**The biaxial strain in the (0001) plane required for a given in-plane stress of Hf2TiC3 (P-3m1)**

For Hf2TiC3 (P-3m1), the biaxial strain in the (0001) plane is sought at which the in-plane stress equals 7.0 GPa, within 0.7 GPa. Calculations with PET-OMAD-S, carried out in UPET, provide the answer. It should be understood that results can be obtained solely at -1.5, -0.75, +0.75 and +1.5 %.

A first calculation at -0.75 % yields -3.8 GPa. At this stage the result is too low. It is known that more stretching needs more tensile stress, and the search therefore moves to +1.5 %, where the value is 7.0 GPa. The deviation from the target is within the tolerance, and the search ends here.